Target: an elastic constant C44 of 133.8 GPa, within 5.0 GPa, among 15 crystals of three elements. Each candidate is calculated separately with MACE-MPA-0 in MACE 0.3.16.

From earlier calculations, the volume per atom of each candidate is already known:

```
candidate,volume per atom (Å³)
Sn2Se3S (R-3m),26.922
Fe8Co7Ni (P4/mmm),11.679
Zn6Te5O (P31m),25.669
HfSnS4 (I-4),32.160
HfRu2Ge (P4/mmm),15.296
CsReS4 (I4_1/amd),34.478
InAg2Au (Heusler),18.983
LaYSe3 (P3m1),28.912
AlCu2Pt (I-4m2),13.310
CsNa2Bi (Heusler),35.420
AgAu2Sn (P-6m2),22.662
K2BrCl (P4/mmm),30.389
Cu4AsP (P4mm),13.829
NiCu2Pt (I4/mmm),12.732
CoMoSi2 (P4/mmm),12.150
```

Past results on crystals of three elements point one way. A larger volume per atom usually comes with a lower elastic constant C44, and that helps decide what to try.

1. First candidate: AgAu2Sn. Its elastic constant C44 comes out at 20.1 GPa.
2. That's too low, so next is a crystal with a smaller volume per atom: Fe8Co7Ni, at 11.679 Å³. It gives 140.8 GPa.
3. A linear estimate from the two most recent results suggests a volume per atom of approximately 12.316 Å³. The nearest remaining candidate is CoMoSi2, with 12.150 Å³, which yields 67.2 GPa.

Nothing found after three runs. The goal was 133.8 GPa, and the results point to a volume per atom somewhere between 11.679 Å³ and 12.150 Å³. No candidate left to try sits in that range. The nearest value came from Fe8Co7Ni, with 140.8 GPa.